At which share of Hf replaced by Nb does the density of HfTe2 (CdI2 type) reach 7.65 g/cm³, within 0.04 g/cm³? Calculations with rev-vdW-DF2 in VASP answer this. Calculations can be done at 0, 33.3, 66.7 and 100 % and at no other setting.

The search begins at 0 %, with a result of 8.05 g/cm³.

A value that is too high at the outermost setting leaves a single direction open. The search therefore continues with 66.7 % and obtains 7.66 g/cm³.

This is within the tolerance, and the search ends.